**Search over share of Sc replaced by Al for a target maximum zone-centre vibration frequency in Sc3InN4 (C2/m)**

We looked for the share of Sc replaced by Al at which Sc3InN4 (C2/m) has a maximum zone-centre vibration frequency of 673.1 cm⁻¹, to within 5.0 cm⁻¹, using PBE in VASP. Only the settings 0, 33.3, 66.7 and 100 % were available for the runs.

Starting at 100 %, we obtained 697.7 cm⁻¹. After the first run at the end of the range gave too high a value, the only settings left were on one side of it. We ran 66.7 % next. The result was 673.6 cm⁻¹. With that, the target was met and the search was closed.